For Hf2GeO6 (C222), the aim is to find the pressure at which the volume per atom becomes 21.61 Å³, within 0.03 Å³. This was done with SevenNet-0, using SevenNet. Keep in mind that we can run it at 0, 0.5, 1 and 2 GPa, and at no other setting.

The first setting tried was 0 GPa, and it gave 22.26 Å³.

The value so far is too high. Since pressure lowers the volume per atom, the next setting belongs on the side that corrects this, so I tried 0.5 GPa, which gives 22.05 Å³.

Going by a straight line through the last two points, the target should be reached near 1.55 GPa. The nearest available setting, 2 GPa, gave 21.61 Å³.

This result is close enough to 21.61 Å³, so no further runs are needed. The search took three runs in total.